Adjusting biaxial strain in the (001) plane to reach a target phonon-limited resistivity at 300 K in Sn (I4_1/amd)

At which biaxial strain in the (001) plane does the phonon-limited resistivity at 300 K of Sn (I4_1/amd) come to 13.89 μΩ cm, to within 0.20 μΩ cm? This question is addressed through PBEsol calculations carried out in the unnamed plane-wave code. The runs are restricted to 0, +1.5, +3 and +4.5 %, and no other settings are available.

The initial run was made at 0 % and produced 9.91 μΩ cm. The starting setting was the most extreme one available. Its value fell short of the target. Settings on the far side do not exist, so the search moved the other way. With +3 %, the value is 11.61 μΩ cm.

The direction of the last step was correct, but its size was not sufficient. Proceeding further to +4.5 % gave 13.80 μΩ cm. The search is therefore complete, having required three runs in total.

All of the runs discussed in this section are collected below in chronological order.

| strain (%) | resistivity from phonons at 300 K (μΩ cm) |
|---|---|
| 0 | 9.91 |
| 3 | 11.61 |
| 4.5 | 13.80 |